Candidates: 8 crystals that contain aluminium. Target longitudinal speed of sound: 6.1 km/s, within 0.1 km/s. Method: PBEsol in the unnamed plane-wave code, one candidate at a time.

The mean atomic mass of all candidates is already at hand:

```
candidate   structure  mean atomic mass (u)
LuSc2AlO6       P-6m2                    39
Ti2AlRu        P4/mmm                    56
AlGa3Sb3P         R3m                    79
GaAlSb2        Pmn2_1                    85
Al2CuAgTe4      I-42m                    92
AlGa2InSb4       Amm2                    96
Al2PtW         P4/mmm                   108
Al5Sb4As          I-4                    70
```

Earlier results cover crystals that contain aluminium. In these, the longitudinal speed of sound is mostly lower where the mean atomic mass is higher. The search uses this as a guide.

The opening candidate, AlGa2InSb4, yields 4.0 km/s. The result is too low. Next is LuSc2AlO6, with a lower mean atomic mass (39 u). It gives 7.0 km/s. Fitting a straight line to the last two points gives a mean atomic mass of about 56 u. Ti2AlRu, at 56 u, is the nearest match left. It yields 6.1 km/s. This is the crystal that was looked for. The search took three runs.